Among 10 crystals that contain palladium, we search for one with a mean nearest-neighbour distance of 2.4650 Å within 0.0200 Å, calculating each candidate separately with PET-OMat-S in UPET.

The mean atomic mass is already known for each candidate and is listed in the table below.

```
candidate	mean atomic mass (u)
AgAu2Pd3 (Amm2)	137
Ti2AlPd2P (R3m)	61
SrPd (Cmcm)	97
FeNiPdPt (Pmmm)	104
Au7Pd (Fm-3m)	186
Pd2SiGe (P4mm)	78
Y2Pd2BiSb (R3m)	120
Fe7Pd (Cmmm)	62
Fe3Pd (Cu3Au type)	68
CaCoPdP2 (I-4m2)	53
```

For crystals that contain palladium, earlier results show that a higher mean atomic mass mostly goes with a larger mean nearest-neighbour distance, and the choice of candidates followed this trend.

The first candidate is FeNiPdPt, and its mean nearest-neighbour distance comes out as 2.6539 Å. The value lies above the target. The next candidate, Fe7Pd, has a lower mean atomic mass of 62 u and gives 2.4583 Å. The result matches the target of 2.4650 Å within the tolerance, so this crystal is the one sought.